# A search over the biaxial strain in the (010) plane for a wanted density of TiTa2VC4 (Pmmm)

We look for the biaxial strain in the (010) plane that brings the density of TiTa2VC4 (Pmmm) to 9.798 g/cm³ within 0.030 g/cm³, calculating with PET-OMat-S in UPET 0.3.1. We can perform runs at -1.6, -0.8, 0, +0.8 and +1.6 %, but at no other settings.

The first run, at 0 %, gives 10.041 g/cm³. So far the result is too high. It is known that stretching a crystal usually lowers its density. The search therefore continues with +0.8 %, and the calculation returns 9.915 g/cm³.

The last two runs, joined by a straight line, point to roughly +1.54 %. The closest setting that can be used is +1.6 %, and it yields 9.791 g/cm³. That is within the tolerance, and no further run is needed.